### A screen of crystals of three elements by effective electron mass

Here the question is which of 13 crystals of three elements gives an effective electron mass of 0.56 mₑ. A deviation of 0.02 mₑ is allowed. The effective electron mass is calculated candidate by candidate, using LDA in PySCF. A separate method was used for the structures. They were relaxed with rev-vdW-DF2 first. The table below shows the minimum direct gap for each candidate. These values come from earlier calculations.

```
candidate          minimum direct gap (eV)
CaPbCl4 (P4/nmm)                      3.15
LiBiO2 (P4mm)                         1.64
GeSnSe2 (Pmc2_1)                      0.81
Ge4SeS3 (Pm)                          1.06
Sc2Ge2Te5 (P-3m1)                     0.57
WMoSe4 (P-6m2)                        1.26
LiPO2 (P4mm)                          1.50
Ge2SeS (P2_1/m)                       0.97
PtSn3Se8 (C2/m)                       0.68
MgSnS2 (P4mm)                         1.00
Ge8Se7S (Cm)                          0.84
Ge4Se3S (Pm)                          0.92
Ge3Sn5O8 (Cm)                         1.50
```

Earlier results cover crystals of three elements. In them, the effective electron mass is mostly larger where the minimum direct gap is larger. This helps decide which candidate to try. First comes Ge8Se7S. Its result is 0.23 mₑ. The value is too low. The next crystal, LiBiO2, has a larger minimum direct gap: 1.64 eV. It gives 0.68 mₑ. The value is too high. The next crystal, Ge4SeS3, has a smaller minimum direct gap: 1.06 eV. It gives 0.25 mₑ. This lies below the target. A larger minimum direct gap should help. LiPO2 is taken next, with a minimum direct gap of 1.50 eV. The result is 0.56 mₑ. This is the crystal we were looking for.